## Screening crystals of space group R3c for a target band gap

From a set of 13 crystals of space group R3c, a crystal with a band gap of 5.0 eV is sought, with a tolerance of 0.2 eV. The band gap is computed for one candidate at a time using HSE06 in VASP. The atomic positions and cell parameters were fixed at the result of a preceding relaxation with PBE.

Each candidate is listed below together with its mean atomic mass, which is already known.

```
candidate,mean atomic mass (u)
ScBiO3,60
AlInS3,48
ZrFeO3,39
KAgBr3,77
MgZrO3,33
ScGaS3,42
NaTaO3,50
LiMgH3,7
TaAgO3,67
LaGaSe3,89
GaInS3,56
AlGaO3,29
ScCrO3,29
```

Earlier results for crystals of space group R3c show that those with a higher mean atomic mass mostly have a smaller band gap. This relation is used to guide the choice of candidates.

ScBiO3 is taken as the first candidate. The calculated band gap is 4.2 eV.

Since the result falls short of the target, the next candidate should have a lower mean atomic mass. NaTaO3, at 50 u, is selected and yields 4.1 eV.

The result for NaTaO3 moved away from the target, contrary to the rule of thumb, which shows that the mean atomic mass is not the only factor. The search continues. Being below the target, this result points to a crystal with a lower mean atomic mass. ScGaS3, whose mean atomic mass is 42 u, gives 2.2 eV.

For ScGaS3, the value departs from the target rather than approaching it. This indicates that other factors besides the mean atomic mass play a role. The search goes on. As the result is too low, a candidate with a lower mean atomic mass is taken next. For LiMgH3 (7 u), the calculation gives 5.1 eV.

With this result the search is complete after four runs. The crystal matches 5.0 eV within the tolerance.